### Searching crystals of space group I-4m2 that contain arsenic for a target volume per atom

To find a crystal with a volume per atom of 28.491 Å³ within 0.400 Å³ among 10 crystals of space group I-4m2 that contain arsenic, candidates are calculated one after another with MACE-MPA-0 in MACE. Each candidate comes with a known mean atomic mass, listed here.

\begin{tabular}{lr}
\hline
candidate & mean atomic mass (u) \\
\hline
B8Sb4AsP3 & 46.34 \\
BaNiCuAs2 & 81.88 \\
SrNiWAs2 & 96.00 \\
CaCoPdAs2 & 71.05 \\
In5SbAs4 & 99.55 \\
Ga5As4P & 67.93 \\
SrNiCuAs2 & 71.94 \\
Ga2AgAsSe2 & 80.03 \\
GaTlAsP & 95.00 \\
In5As4P & 90.48 \\
\hline
\end{tabular}

Within crystals of space group I-4m2 that contain arsenic, those with a higher mean atomic mass have mostly shown a larger volume per atom in earlier results, and the selection follows this rule.

The first candidate is In5SbAs4, with a volume per atom of 30.979 Å³. This is too high, so a crystal with a lower mean atomic mass is next: In5As4P, with 90.48 u. It gives 29.055 Å³. Joining the last two points by a straight line gives about 87.82 u as the mean atomic mass for the target. Among those left, BaNiCuAs2 at 81.88 u is nearest, with a result of 20.860 Å³. At this point the search is closed without a result. Its guiding rule and the values obtained so far require mean atomic mass between 81.88 u and 90.48 u. The untried candidates all lie outside this window. The nearest computed value was In5As4P's, at 29.055 Å³.